Reaching a target volume per atom in LiTaO3 (R3c) by varying the biaxial strain in the (0001) plane

Which biaxial strain in the (0001) plane gives LiTaO3 (R3c) a volume per atom of 10.261 Å³, within 0.040 Å³? We find out by calculation with PET-OMat-S in UPET. Runs are available only at -4.5, -3, -1.5 and 0 %.

The first run, at 0 %, gives 10.822 Å³.

So far the value is too high. We know that stretching a crystal usually gives it more volume. The search therefore moves to -3 %. The result is 10.379 Å³.

A linear estimate from the last two runs points to about -3.8 %. The closest setting we can use is -4.5 %. The result there is 10.158 Å³.

No available setting meets the target of 10.261 Å³. The neighbours -4.5 % and -3 % bracket it. Both results miss by more than the tolerance. The nearer one is -4.5 %, at 10.158 Å³. Between the two, a straight line crosses the target near -3.8 %.

All runs so far are collected below in the order in which they were carried out.

```
strain (%)  volume per atom (Å³)
0                         10.822
-3                        10.379
-4.5                      10.158
```